The question is which of 11 phosphorus-doped crystals comes within 0.100 % of a change in volume per atom of -2.280 %. Calculations with LDA in CP2K 2026.2 check one candidate at a time.

From earlier calculations, the candidates have the following distances to the site's neighbours:

| candidate | crystal structure | defect | mean distance to neighbours (Å) |
|---|---|---|---|
| Bi2Sb4Te9 | Cm | P-doped, cell of 30 atoms | 2.9409 |
| Si2Ge | P3m1 | P-doped, cell of 24 atoms | 2.3323 |
| Si4Ge3 | Imm2 | P-doped, cell of 28 atoms | 2.3213 |
| Sb4Te3Se3 | P-1 | P-doped, cell of 30 atoms | 2.8807 |
| GeSn | P3m1 | P-doped, cell of 24 atoms | 2.5413 |
| Si3Ge2Sn2C3 | P3m1 | P-doped, cell of 30 atoms | 2.2123 |
| Zr2SeS3 | P3m1 | P-doped, cell of 24 atoms | 2.4870 |
| As2Te3 | R-3m | P-doped, cell of 35 atoms | 2.7527 |
| Si4Ge3C | R3m | P-doped, cell of 32 atoms | 1.8304 |
| MoS2 | P6_3/mmc | P-doped, cell of 24 atoms | 2.3978 |
| PbSb2Te4 | R-3m | P-doped, cell of 28 atoms | 2.6602 |

In phosphorus-doped crystals, a larger distance to the site's neighbours usually comes with a smaller change in volume per atom, according to earlier results. The search relies on this.

The search begins with P-doped Sb4Te3Se3, whose change in volume per atom is -1.892 %. The value is too high. Next comes P-doped Bi2Sb4Te9, with a larger distance to the site's neighbours of 2.9409 Å, and it gives -2.258 %. This is the crystal sought. The search takes two runs in all.